Which thickness of a film with (0001) faces gives CdSnO3 (R-3) an electron affinity of 4.117 eV, to within 0.050 eV? PBEsol runs in GPAW 26.7.0 settle this. Only the settings 5, 10, 15 and 20 Å are available for runs.

First run: 15 Å, giving 4.943 eV. The result exceeds the target. A second run, at 20 Å, shows the direction and gives 5.053 eV. The step went in the wrong direction. A run on the other side, at 10 Å, yields 4.764 eV. Right direction, too short a step. Going further, to 5 Å, gives 4.120 eV. That is within the tolerance. The search stops here, after four runs.